The pressure at which Ge5TeSe4 (C2/m) reaches a chosen volume per atom

The question was at which pressure the volume per atom of Ge5TeSe4 (C2/m) comes to 21.963 Å³, within 0.030 Å³. I answered it by calculations with LDA in SIESTA. As it stands, we can compute results at 0, 0.5, 1, 1.5 and 2 GPa and at no other settings.

A first run at 0 GPa gave a value of 22.454 Å³.

With the result too high, I relied on the fact that pressure lowers the volume per atom. That points towards 0.5 GPa, which gave 22.297 Å³.

The last two runs, joined by a straight line, suggest about 1.56 GPa. At 1.5 GPa, the nearest setting available, the result was 21.980 Å³.

With this result the target is met within the tolerance, after three runs.